My aim in this section is to find the pressure at which TaCrC2 (P-6m2) attains a volume per atom of 11.2 Å³, to within 0.1 Å³. The calculations were done with PBE, using CP2K 2026.2. Calculations are available only at the following settings: 0, 5, 10 and 20 GPa.

I started the search at 0 GPa, where the value comes out as 11.6 Å³. It is known that pressure lowers the volume per atom. With the current value too high, this points me towards 5 GPa, where the result is 11.4 Å³.

The straight line through the previous two results meets the target near 10.0 GPa. I chose 10 GPa as the closest setting and obtained 11.2 Å³. That is close enough to 11.2 Å³, and the search is complete.